Strain along [001] under uniaxial stress as a route to a target transverse strain in Ga3AlN4 (Cm)

Which strain along [001] under uniaxial stress gives Ga3AlN4 (Cm) a transverse strain of -0.3 %, within 0.1 %, is determined here by calculations with PET-OMAD-S in UPET 0.3.1. Runs could be performed at -2.4, -1.2, +1.2 and +2.4 % and at no other settings.

Starting at -2.4 %, the value obtained is 0.6 %. The value so far was too high. Since a crystal that is stretched in one direction usually shrinks across it, the next run moved to +1.2 %, which gave -0.3 %. Since this is within the tolerance of the target value, the search was complete after two runs.